Task: find the thickness of a film with (10-10) faces at which the mean nearest-neighbour distance of CdSe (wurtzite) reaches 2.562 Å within 0.002 Å, using LDA calculations in GPAW 26.7.0. The available settings are 3.7, 7.4, 11.1 and 14.8 Å, and no others.

The run at 7.4 Å comes out at 2.534 Å. The value falls short of the target. A second run at 3.7 Å, to find the direction, gives 2.529 Å. That went the wrong way, so 11.1 Å is tried instead and gives 2.552 Å. Right direction, not far enough, so 14.8 Å is next: 2.563 Å. The target of 2.562 Å is met within the tolerance, and the search stops here.